# Ionisation energy of Ga3TeSeS (single layer) as a function of biaxial strain in its plane

At which biaxial strain in its plane does Ga3TeSeS (single layer) attain an ionisation energy of 5.793 eV, within a tolerance of 0.004 eV? Calculations with r2SCAN in VASP 6.6.1 are used to answer this. Runs can be carried out at 0, +0.75, +1.5 and +3 % only.

A first calculation is carried out at 0 %. It gives 5.878 eV. At the extreme setting used first, the computed value is too high. The remaining settings lie on a single side, and +0.75 % is taken next. It gives 5.857 eV. A straight line through the last two runs reaches the target at about +3.04 %. The nearest available setting is +3 %, which gives 5.794 eV. This is sufficiently close to 5.793 eV, and the search concludes at this point.